To find out which biaxial strain in the (001) plane brought the maximum zone-centre phonon frequency without LO shift of Zn5TeSe3S (Imm2) to 280.51 cm⁻¹ (within 0.80 cm⁻¹), I did a series of calculations in the unnamed code with PBE. Only the settings -1.6, -0.8, 0, +0.8 and +1.6 % were available for runs, so I could not check anything in between.

The starting point was +0.8 %, and the run there gave 272.85 cm⁻¹. This was too low. With only one result I could not tell which way to move, so the second run was at -0.8 %, giving 280.89 cm⁻¹. With that run inside the tolerance, the search was complete after two runs.